At which biaxial strain in the (0001) plane does the minimum direct gap of Mo2TeSe3 (P3m1) come to 0.93 eV, within 0.01 eV? I answered this with calculations using LDA in SIESTA. Only -1.5, -0.75, 0, +0.75 and +1.5 % can be used as settings.

At 0 %, the first calculation yields 1.08 eV. This is above the target, and a single run does not show which way to go, so I made a second run at +1.5 %. It gives 0.93 eV. This is within the tolerance of the target, so I stopped the search here.